Here we search 8 crystals that contain nickel for one whose effective electron mass comes to 0.49 mₑ within 0.06 mₑ. Calculations with PBEsol in the unnamed code are run for one candidate at a time.

Before starting, it helps to look at the band gap of the candidates, which earlier calculations have already provided.

| candidate | band gap (eV) |
|---|---|
| TiNiGe (half-Heusler) | 0.67 |
| NiF2 (rutile) | 1.10 |
| SrNiO3 (P6_3mc) | 1.13 |
| LaNiBi (half-Heusler) | 0.40 |
| HfNiGe (half-Heusler) | 0.61 |
| YNiSb (half-Heusler) | 0.31 |
| TiZnNi3SiO8 (R3m) | 0.76 |
| ZrNiGe (half-Heusler) | 0.72 |

For crystals that contain nickel, earlier results show that the band gap and the effective electron mass mostly rise together, so that a larger band gap goes with a larger effective electron mass. We used this trend to pick the next candidate. We start with HfNiGe. Its effective electron mass is 0.62 mₑ. That is too high. The next candidate should have a smaller band gap, so we choose LaNiBi, with 0.40 eV, and obtain 0.46 mₑ. So this is the crystal that was sought, and the search ends at this point.